Using PBE in the unnamed code, we search for the biaxial strain in the (001) plane at which the strain normal to the plane of Al2Os (I4/mmm) equals 0.896 % to within 0.100 %. We should keep in mind that runs are possible only at -1.6, -0.8, +0.8 and +1.6 %.

At -0.8 %, the first calculation gives a value of 0.574 %. So far the result is too low. Physics tells us that a crystal that is stretched in a plane usually gets thinner across it, and following that hint we move to -1.6 %, where the value comes out at 1.201 %. The neighbouring settings -1.6 % and -0.8 % give results on either side of the target of 0.896 %, yet neither falls within the tolerance. The closer of the two is -1.6 %, with 1.201 %, and a straight line between the two results would reach the target at about -1.21 %.